Determination of the share of Ca replaced by Mg at which Ca3N2 (R-3c) attains a specified volume per atom

At which share of Ca replaced by Mg does the volume per atom of Ca3N2 (R-3c) come to 11.75 Å³, to within 0.30 Å³? This is answered here by r2SCAN+D4 calculations using the unnamed code. Calculations are available only at the settings 0, 33.3, 50, 83.3 and 100 %.

Starting at 33.3 %, the calculation yields 15.98 Å³. The value is above the target, and the direction of change is not yet known, so 83.3 % is tried next. It gives 12.80 Å³. A straight line through the last two runs reaches the target at about 100 %. The nearest available setting, 100 %, gives 11.86 Å³. The result agrees with the target, 11.75 Å³, to within the tolerance. The search is therefore stopped.